It is to be determined which of 13 crystals that contain aluminium reaches a basal-plane phonon-limited resistivity at 300 K of 12.3 μΩ cm, with a tolerance of 2.0 μΩ cm. The calculations are run one candidate at a time in the unnamed code, with PBEsol. The Drude plasma energy of each candidate, known from earlier calculations, is listed in the table below.

| candidate | Drude plasma energy (eV) |
|---|---|
| AlGa2AsN2 (P3m1) | 3.42 |
| AlAg (P3m1) | 6.78 |
| TaAlCoRh (P4mm) | 5.31 |
| AlWMoC (P3m1) | 4.19 |
| TiAl2Ir (I-4m2) | 4.31 |
| Al3Pt2 (P-3m1) | 5.43 |
| NbAl3Ni2 (P4/mmm) | 4.88 |
| Al3CuRu2 (P4/mmm) | 5.16 |
| AlCuAgIr (P3m1) | 6.19 |
| Y3Mg2Al (P-3m1) | 3.02 |
| Ti2AlRu3 (P4/mmm) | 4.97 |
| Al3AuRu2 (P4/mmm) | 5.18 |
| BaAl4 (I4/mmm) | 3.87 |

Earlier results for crystals that contain aluminium show that those with a higher Drude plasma energy mostly have a lower basal-plane phonon-limited resistivity at 300 K. This was used to guide the choice of candidates.

First, Al3Pt2 is tried, giving 5.3 μΩ cm.

Since the value is too low, a lower Drude plasma energy is looked for. Al3CuRu2 (5.16 eV) is chosen and gives 7.3 μΩ cm.

Fitting a straight line to the last two results gives a Drude plasma energy of about 4.49 eV. So TiAl2Ir is next, at 4.31 eV. Its result is 78.2 μΩ cm.

Too high a value is found, so the search moves to a higher Drude plasma energy. For Ti2AlRu3, with 4.97 eV, 9.6 μΩ cm is obtained.

The linear estimate from the last two results is a Drude plasma energy of about 4.94 eV. The remaining candidate nearest to that is NbAl3Ni2, at 4.88 eV, and it gave 13.0 μΩ cm.

Since the result lies within the tolerance of the target, the search among the crystals is ended here, after five runs.